### Progress on finding the biaxial strain in the (001) plane that gives MoSnO4 (Cmmm) the wanted volume per atom

The question for this part of the work was at what biaxial strain in the (001) plane the volume per atom of MoSnO4 (Cmmm) comes to 12.47 Å³, within 0.01 Å³. We answered it with PBE calculations in VASP. Only the settings 0, +0.5, +1 and +1.5 % were available for runs, and no values between them have been computed.

The search opened with a run at 0 %, which gave 12.22 Å³. The value obtained so far was too low, and since stretching a crystal usually gives it more volume, the search moved to +1 %, which gave 12.39 Å³. From a linear estimate based on the last two runs we expected the target at about +1.47 %, so we ran at +1.5 %, the closest setting available, and obtained 12.47 Å³. The result matches the target of 12.47 Å³ within the tolerance, and with three runs made the search was finished.